### A target maximum zone-centre phonon frequency without LO shift among crystals that contain gallium

One at a time, 14 crystals that contain gallium are calculated with SevenNet-0 in SevenNet 0.13.0 until one has a maximum zone-centre phonon frequency without LO shift of 617.1 cm⁻¹, within 20.0 cm⁻¹. Earlier calculations give the bulk modulus of each candidate, as listed below.

```
candidate           bulk modulus (GPa)
Ti4Ga2CN (P-3m1)                 150.0
GaAuTeSe (R3m)                    44.4
Ga4InN5 (R3m)                    164.3
Sc2GaInO6 (P-3m1)                162.1
ScAl3Ga2N6 (C2/m)                226.8
AlGa3Sb2P2 (Pmm2)                 56.2
AlGaCu2Se4 (P-3m1)                62.9
ZnGa4CdO8 (F-43m)                164.2
GaInSb2 (P3m1)                    35.8
Ga2O3 (R-3c)                     202.2
GaIn3Sb2As2 (P3m1)                38.4
AlGaS3 (C2/m)                     72.7
AlGaIn3P5 (R3m)                   63.1
AlGaInSb3 (Cm)                    40.8
```

Among crystals that contain gallium, a higher bulk modulus has mostly gone with a higher maximum zone-centre phonon frequency without LO shift in earlier results. The search uses this as a guide, within crystals that contain gallium.

The first candidate is Ga2O3, with a maximum zone-centre phonon frequency without LO shift of 650.5 cm⁻¹. Since the value is too high, Ga4InN5 is chosen for its lower bulk modulus of 164.3 GPa. Its result is 663.2 cm⁻¹. This breaks the rule of thumb, as Ga4InN5 lies further from the target. Bulk modulus is not everything, so the search carries on. Since the value is too high, Ti4Ga2CN is chosen for its lower bulk modulus of 150.0 GPa. Its result is 560.0 cm⁻¹. Linear estimate from the last two results: a bulk modulus of about 157.9 GPa. The closest remaining candidate is Sc2GaInO6, at 162.1 GPa. It gives 609.2 cm⁻¹. That result meets the target of 617.1 cm⁻¹, and the search stops after four runs.